Objective: identify which of 12 crystals that contain gallium has a volume per atom of 30.606 Å³, within 0.800 Å³. The volume per atom is calculated for one candidate at a time with PET-OMAD-S in UPET.

The following table gives the mean atomic mass of every candidate, which is available in advance.

```
candidate           mean atomic mass (u)
Ga6InSb7 (R3m)                        99
Sc3GaIn2N6 (C2/m)                     43
GaIn2AsP2 (P4mm)                      73
GaCu7 (P2/m)                          64
AlGa2In2Sb5 (Imm2)                   100
Al7GaAs4P4 (Pmm2)                     43
AlGa2InP4 (P222)                      51
YSc3GaN5 (Cm)                         36
BaGaGeH (P3m1)                        70
AlGaIn2Sb4 (Pm)                      102
Ga3In2SbAs4 (Cm)                      86
TiGaNi2 (Heusler)                     59
```

Earlier results for crystals that contain gallium show that those with a higher mean atomic mass mostly have a larger volume per atom. This guides the choice of candidates. Run 1, GaCu7: 11.722 Å³. Below target. Selecting a higher mean atomic mass: AlGaIn2Sb4, mean atomic mass 102 u, result 31.552 Å³. A straight line through the last two results puts the target at a mean atomic mass of about 100 u. Of the remaining candidates, AlGa2In2Sb5 (100 u) comes nearest. It gives 30.988 Å³. The result agrees with the target of 30.606 Å³ within the tolerance. This crystal is therefore the one sought, found after three runs.